Among 10 crystals of four elements, which one has a Young's modulus of 43.62 GPa, within 8.00 GPa? Calculations with SevenNet-0+D3(BJ) in SevenNet 0.13.0 check one candidate at a time.

The table below gives the volume per atom for each candidate. The values come from earlier calculations.

```
candidate	structure	volume per atom (Å³)
ZnBe2Cd3S6	P1	19.87
NaYSO	Pmm2	22.51
WSiGe2O8	C2/m	9.78
BiSbTeSe2	R3m	28.90
Sb2SeSI2	Pmc2_1	30.10
MgZnCd2O4	P3m1	14.24
Lu4NbGaO10	Cc	14.08
NaLiMn2O4	Pmm2	10.32
LiAgAu2Cl8	P-1	23.04
KLiTa2O6	Pmm2	12.71
```

For crystals of four elements, those with a larger volume per atom mostly have a lower Young's modulus. This guides the choice.

1. The calculation for WSiGe2O8 comes first. It gives a Young's modulus of 274.31 GPa.
2. That is too high. So a crystal with a larger volume per atom is next: Sb2SeSI2, with 30.10 Å³. It gives 21.34 GPa.
3. A straight line through the last two results puts the target at a volume per atom of about 28.31 Å³. Of those left, BiSbTeSe2 comes nearest, with 28.90 Å³. It gives 40.39 GPa.

This crystal fits. The search stops here.